For Cs2LiAsI6 (P4/mmm), we look for the biaxial strain in the (001) plane that brings the mean nearest-neighbour distance to 3.0734 Å, within 0.0020 Å. Each setting is calculated with PBEsol, using GPAW 26.7.0. The available settings are 0, +1, +2 and +3 %. Runs at other values are not possible.

At 0 % the result is 3.0477 Å. The value so far is too low. Since stretching a crystal usually moves its atoms apart, the next setting should lie on the side that corrects this, so the next run uses +1 %. It gives 3.0603 Å.

From the last two results, a straight line meets the target at roughly +2.0 %. The run at +2 %, the closest available, gives 3.0728 Å. That is close enough to the target 3.0734 Å, and the search ends after three runs.